Calculations with PET-OMat-S in UPET are used to find the biaxial strain in the (0001) plane that brings the density of AlFeBi2O6 (R3) to 8.049 g/cm³, within 0.020 g/cm³. Calculations can be done at -2, -1, 0, +1 and +2 % and at no other setting.

The first value, obtained at 0 %, is 8.164 g/cm³.

It is known that stretching a crystal usually lowers its density. With the current value too high, the search continues at +1 %, which yields 8.042 g/cm³.

This agrees with 8.049 g/cm³ to within the tolerance, and the search is complete.